Out of 8 crystals that contain phosphorus, I looked for one with an effective hole mass of 0.30 mₑ, within 0.01 mₑ. Each candidate was calculated in turn using WC in Quantum ESPRESSO. The geometries come from an earlier relaxation with PBE. The minimum direct gap of each candidate is already known from earlier calculations and is listed in the table below.

```
candidate,structure,minimum direct gap (eV)
Al3AsP2,Imm2,1.49
AlIn2AsP2,P3m1,0.40
AlB2AsP2,P3m1,1.42
Al4AsP3,Amm2,1.33
Al4SbP3,Amm2,0.44
B2PN,P3m1,0.86
Al4As3P,Amm2,1.32
AlGa2AsP2,P3m1,1.07
```

For crystals that contain phosphorus, earlier results suggest that a larger minimum direct gap usually goes with a larger effective hole mass. This trend helped to decide which candidate to try next.

First, AlB2AsP2 was calculated, and the result is 0.34 mₑ.

Since the result is too high, I moved to Al4As3P, whose minimum direct gap is smaller at 1.32 eV, and this gives 0.24 mₑ.

The last two results give a linear estimate of about 1.38 eV for the minimum direct gap. Among those left, Al4AsP3 comes nearest at 1.33 eV, and its result is 0.29 mₑ.

This lies close enough to the target of 0.30 mₑ, so the search ended with this crystal after three runs.